The task: find the pressure that gives ScP (rock salt) a volume per atom of 18.04 Å³, within 0.10 Å³. We calculate with PBEsol in ABINIT 10.8.3. Only a fixed set of settings is available: 0, 4, 8 and 16 GPa.

We begin with 16 GPa. This gives 15.99 Å³. Here pressure lowers the volume per atom. Our result is too low, so 8 GPa is the sensible next step. It yields 16.89 Å³.

We draw a straight line through the last two results. It hits the target near −2.2 GPa. We run at 0 GPa, the closest setting, and get 18.08 Å³. The result is within the tolerance, so no further run is needed.